At which share of Sc replaced by Ga does Sc2GeO5 (C2/c) have a transverse speed of sound of 3.9 km/s, to within 0.1 km/s? Calculations with PBEsol in the unnamed plane-wave code are used to answer this. At present, the calculations can be carried out at 0, 33.3, 41.7 and 100 % only.

At 41.7 %, the first result is 3.6 km/s.
As the value is below the target and the direction is not yet known, a run at 0 % follows. The result is 4.0 km/s.
With this result inside the tolerance, no further runs are needed.
Between the runs, an interpolation puts exactly 3.9 km/s at about 10.43 %.